## Screening crystals of 5 elements by band gap

This exercise looks for a band gap of 3.423 eV, within 0.100 eV, among 12 crystals of 5 elements. Candidates are run one after the other with PBEsol in GPAW 26.7.0. Known values of the formation energy from earlier calculations are given for all candidates in the table below.

| candidate | structure | formation energy (eV/atom) |
|---|---|---|
| Cs2BaSnBr2Cl4 | I4/mmm | −1.83 |
| Ni3PdPt2SiGe2 | Pm | −0.49 |
| V2FeCoNi6Pd6 | I-42m | −0.08 |
| Rb2KAsCl3F3 | Fmm2 | −2.01 |
| CsKAgSbCl6 | P4/nmm | −1.31 |
| CdPbTeSO6 | Pm | −1.17 |
| BaZrNbSnO6 | F-43m | −2.67 |
| BaSrZrSnO6 | Pmmm | −2.85 |
| MgCdSi2As2P2 | P-4 | −0.25 |
| Ge2Sn2TeSeS2 | P1 | −0.28 |
| AlIn3SbAsP2 | Cm | −0.20 |
| BaSrZrHfO6 | Pmmm | −3.37 |

Among crystals of 5 elements, a higher formation energy has mostly gone with a smaller band gap in earlier results. The search uses this to choose candidates.

1. The first candidate is AlIn3SbAsP2. Its band gap comes out as 0.220 eV.
2. Since the value is below the target, the next choice is BaZrNbSnO6, whose formation energy is lower at −2.67 eV/atom. The result is 0.000 eV.
3. BaZrNbSnO6 went the wrong way relative to the target. The formation energy does not tell the whole story, so the search continues. We need a higher value and therefore a lower formation energy. The next candidate, BaSrZrHfO6 (−3.37 eV/atom), yields 3.369 eV.

With this result the target of 3.423 eV is met, and the search among the crystals is complete.